# Screening crystals that contain gallium for a target maximum zone-centre phonon frequency without LO shift

Which of 12 crystals that contain gallium has a maximum zone-centre phonon frequency without LO shift of 160.5 cm⁻¹, within 20.0 cm⁻¹? We calculate the maximum zone-centre phonon frequency without LO shift one candidate at a time with MACE-MPA-0 in MACE 0.3.16.

Earlier calculations give the bulk modulus of each candidate, listed below.

```
candidate	bulk modulus (GPa)
GaAgHg2Te4 (I-42m)	34.85
Ga2W (P6_3/mmc)	133.58
AlGa4N5 (C2/m)	212.62
AlGa3Ag4O8 (P-3m1)	143.26
Ga3Ru5 (Cmmm)	241.34
LaGaInCo (Cmmm)	65.40
GaB2P3 (Imm2)	102.16
Al5GaAg6O12 (P-31m)	155.26
Sc4GaInN6 (Pm)	185.04
Lu3GaN4 (Pm-3m)	191.70
Al4GaSb2As3 (R3m)	60.59
AlGaCu2Te2Se2 (C2)	51.07
```

Among crystals that contain gallium, a higher bulk modulus has mostly gone with a higher maximum zone-centre phonon frequency without LO shift in earlier results. We use this to pick candidates.

The first candidate is AlGaCu2Te2Se2, with a maximum zone-centre phonon frequency without LO shift of 299.2 cm⁻¹. The value is above the target. The next candidate should have a lower bulk modulus. GaAgHg2Te4 has 34.85 GPa, and it gives 165.0 cm⁻¹. This is the crystal we were after, which completes the search.